The task is to find the share of Si replaced by C that gives Si (diamond) a longitudinal speed of sound of 17.799 km/s within 0.500 km/s. Each run is a revPBE calculation in ABINIT. Only 0, 62.5, 75 and 100 % are available as settings for the runs.

The first run is at 62.5 % and gives 12.728 km/s.
That is too low, and one run does not show which way to go, so the second run is at 0 %. It gives 8.673 km/s.
Since the result moved the wrong way, the search turns around to 75 %. The value there is 13.700 km/s.
That moved toward the target without reaching it, so the next run is at 100 %. It gives 18.013 km/s.
With this result inside the tolerance, the search is complete after four runs.